The question is which of 10 crystals that contain selenium has an effective electron mass of 0.55 mₑ, within 0.02 mₑ. I answer it by calculating the candidates one after another with PBEsol in VASP. I start from earlier calculations, which give the minimum direct gap for every candidate:

```
candidate,structure,minimum direct gap (eV)
ZnAu2SiSe2S2,C2,0.8
Cs4H4Se3SO16,P1,3.7
BaSeS3,P2_1/m,0.8
Mg5Se4S,I-4m2,2.6
Cd2PbTe2Se,Imm2,1.0
Cu8SeSO2,F-43m,1.2
CaCu2SnSe3S,Cm,0.5
ZnCd4Te3Se2,Imm2,0.5
Li2CdSiSe4,I-4,2.5
Mg2ZnHgSe4,Cm,0.9
```

For crystals that contain selenium, the effective electron mass is mostly larger where the minimum direct gap is larger, according to earlier results. This guided my choice. First I calculated BaSeS3, and the effective electron mass is 0.41 mₑ. The value is too low. So the next pick is Cu8SeSO2, whose minimum direct gap is larger, at 1.2 eV. It gives 0.55 mₑ. This is the crystal I was looking for, so the search ends after two runs.